# Volume per atom among crystals of space group Pmm2 that contain nitrogen

To find which of 11 crystals of space group Pmm2 that contain nitrogen came to a volume per atom of 15.1 Å³, within 0.4 Å³, candidates were calculated singly in VASP with PBE+D3(BJ).

The mean atomic mass was already known for each candidate and is listed below.

| candidate | mean atomic mass (u) |
|---|---|
| B2AsN | 27.6 |
| Ga4PN3 | 44.0 |
| AlB7P4N4 | 17.7 |
| TiSnN2Cl2 | 44.2 |
| B4As2PN | 29.8 |
| ScB7N8 | 14.5 |
| InB7N8 | 18.9 |
| GaB3PN3 | 21.9 |
| LaNbBr2N2 | 69.9 |
| HfTiBr2N2 | 69.0 |
| LaVBr2N2 | 62.9 |

The choice of candidates followed earlier results for crystals of space group Pmm2 that contain nitrogen, in which a higher mean atomic mass mostly came with a larger volume per atom. For the first candidate, InB7N8, the result was 10.3 Å³. To raise the value, Ga4PN3 was calculated next, its mean atomic mass being 44.0 u and thus higher. The result was 15.1 Å³. The search ended here, since this was the crystal that had been sought.